Among 10 films with (001) faces, we look for one with a maximum atomic spin moment of 3.2 μB, within 0.1 μB. The maximum atomic spin moment is calculated with PBE in GPAW with local orbitals for one candidate after another.

Below is the density of states near the Fermi level of each candidate, taken from earlier calculations.

```
candidate        crystal structure                     film  DOS within 0.2 eV of the Fermi level (states/eV per atom)
Mn2As(001)                  P4/nmm                    6.3 Å                                                       1.23
Fe2CuAuSb2(001)                  –   8 Å, Sb at the surface                                                       1.08
Fe2CuAuBi2(001)                  –   8 Å, Bi at the surface                                                       1.09
Fe(001)                        bcc                   15.6 Å                                                       1.10
Co2Ir(001)                    C2/c                    4.2 Å                                                       1.27
CoCu2(001)                       –  11 Å, Co at the surface                                                       0.89
GaMo4S8(001)                 F-43m                   14.7 Å                                                       0.45
Co3Se4(001)                   C2/m                    5.4 Å                                                       0.88
Fe2CuAuP2(001)                   –    8 Å, P at the surface                                                       1.14
MnSi(001)                    P2_13                    4.5 Å                                                       0.63
```

To choose the next candidate, we use a trend seen in earlier results for films with (001) faces: where the density of states near the Fermi level is higher, the maximum atomic spin moment is mostly larger as well.

First we calculate Fe2CuAuP2(001) and find 3.0 μB. Too low, then, and so the next candidate should have a higher density of states near the Fermi level. We take Mn2As(001) (1.23 states/eV per atom) and find 3.3 μB. This crystal meets the requirement, which completes the search.